The lattice parameter a of crystals with the half-Heusler structure: locating a chosen value

Here 10 crystals with the half-Heusler structure are searched for a lattice parameter a of 6.69 Å, within 0.04 Å, with one candidate at a time calculated by CHGNet 0.3.0 in the chgnet package. Already known for each candidate is the mean atomic mass, given in the following table.

| candidate | mean atomic mass (u) |
|---|---|
| ZrSO | 46.43 |
| KInPd | 86.78 |
| YPtSb | 135.25 |
| TaFeSb | 119.52 |
| LuPtSb | 163.94 |
| YPtBi | 164.32 |
| ZrCoBi | 119.71 |
| HfSO | 75.52 |
| LiZnAs | 49.08 |
| TiSO | 31.98 |

Since earlier results for crystals with the half-Heusler structure show a higher mean atomic mass mostly going with a larger lattice parameter a, the candidates are chosen accordingly.

The first candidate is ZrCoBi, and its lattice parameter a comes out as 6.25 Å.

Since the result is too low, the next candidate has a higher mean atomic mass. This is YPtBi, at 164.32 u, and it gives 6.76 Å.

Taking a straight line through the last two results, a mean atomic mass of about 158.20 u should meet the target. This makes LuPtSb, at 163.94 u, the next choice, and it gives 6.53 Å.

The search ends here without a suitable crystal. Its guiding rule, applied to the results obtained so far, points to a mean atomic mass between 163.94 u and 164.32 u, yet no remaining candidate lies in this interval. Closest was YPtBi, with 6.76 Å.